### Which of the films that contain arsenic has the wanted work function

Problem: which of 12 films that contain arsenic has a work function of 4.9 eV, within 0.1 eV? The work function is calculated with PBE in the unnamed code, one candidate at a time.

Known mean nearest-neighbour distances of the candidates, from earlier calculations, are listed below.

| candidate | crystal structure | film | mean nearest-neighbour distance (Å) |
|---|---|---|---|
| Mn4Al2SbAs(100) | – | 10 Å, As at the surface | 2.5397 |
| HfNi4As2(001) | P4_2/mnm | 3.8 Å | 2.3969 |
| BAs(110) | zinc blende | 5.1 Å | 2.0509 |
| PtAs2(10-11) | P-3m1 | 13.1 Å | 2.5136 |
| TaNb3AsP3(010) | Cm | 5.0 Å | 2.4712 |
| Ba4Sr8As6O3(100) | – | 7 Å, Ba at the surface | 2.7631 |
| FeMoAs2(100) | Pmn2_1 | 8.4 Å | 2.4102 |
| W3AsC2(11-20) | – | 9 Å, As at the surface | 2.1327 |
| Mn2AlAs(100) | P2_1 | 9.4 Å | 2.4267 |
| Al2AsP(11-20) | R-3m | 16.4 Å | 2.5070 |
| In3As2N(110) | – | 13 Å, N at the surface | 2.4322 |
| KFe2As2(101) | I4/mmm | 3.6 Å | 2.5364 |

Guide for the choice: in earlier results for films that contain arsenic, the work function is mostly smaller where the mean nearest-neighbour distance is larger.

1. Starting with FeMoAs2(100), the result is 4.5 eV.
2. That is too low, so a crystal with a smaller mean nearest-neighbour distance comes next: HfNi4As2(001), with a mean nearest-neighbour distance of 2.3969 Å. It gives 4.6 eV.
3. Below the target: a smaller mean nearest-neighbour distance is needed, and W3AsC2(11-20), at 2.1327 Å, gives 4.9 eV.

That matches the target of 4.9 eV, and the search stops after three runs.